The question was which of 15 crystals that contain tantalum had a formation energy of -0.8304 eV/atom, within 0.1000 eV/atom. It was answered by r2SCAN calculations in VASP, one candidate after another.

The table below lists the mean nearest-neighbour distance of the candidates, taken from earlier calculations.

```
candidate            mean nearest-neighbour distance (Å)
TaMoN2 (Pmm2)                                      2.196
TaW3 (R-3m)                                        2.768
TaNb3 (Fm-3m)                                      2.860
TaNbVN3 (Pm)                                       2.159
Ta2Nb4S15 (Cm)                                     2.388
TiTa2NbO8 (Cmmm)                                   2.005
HfTiTa2Si8 (P2)                                    2.555
SrTa2SnO6 (P4/mmm)                                 2.181
Zr2TaC3 (P-3m1)                                    2.292
Ta3Ge2PbC2 (Cmm2)                                  2.257
Ta2NbSb (Ama2)                                     2.713
Ta3Al3C5 (P6_3/mmc)                                2.083
LaTa2AlSe8 (C2)                                    2.514
Ti3TaC4 (Pm-3m)                                    2.185
TaNbW2Se8 (Pm)                                     2.519
```

Among crystals that contain tantalum, a larger mean nearest-neighbour distance mostly went with a higher formation energy in earlier results, and the search made use of this. The search began with Zr2TaC3, whose formation energy came out as -0.9933 eV/atom. The value fell short of the target, so the search moved to a larger mean nearest-neighbour distance, taking Ta2Nb4S15 (2.388 Å). It gave -0.8578 eV/atom. The search ended here, since this crystal was the one being looked for.